## Search over biaxial strain in its plane for a target ionisation energy in Sb2S3 (single layer)

This entry tracks a search over biaxial strain in its plane for Sb2S3 (single layer). The target is an ionisation energy of 5.96 eV within 0.01 eV, and each run uses SCAN in GPAW. Runs can be done at -1, -0.5, 0, +0.5 and +1 % only.

Run 1, at 0 %, comes out at 6.05 eV.
Above target so far. To find out which way to go, the next run is at +0.5 % and gives 6.08 eV.
A straight line through the last two runs reaches the target near -1.50 %. The nearest available setting is -1 %, which gives 5.96 eV.
That is within tolerance, so the search stops here.